This section traces a search for the biaxial strain in the (001) plane at which the in-plane stress of Al4As2PN (Cm) equals 3.113 GPa, within 0.300 GPa, based on MACE-MPA-0 calculations performed in MACE. No settings other than -3, -1.5, +1.5 and +3 % were considered in the runs.

A first calculation at -1.5 % gives a value of -1.663 GPa. The current value is too low, and the physics offers a clear guide here: more stretching needs more tensile stress. Following this, the search turns to +3 %, where the value is 3.079 GPa. With the result now inside the tolerance, the search ends. It required two runs in all.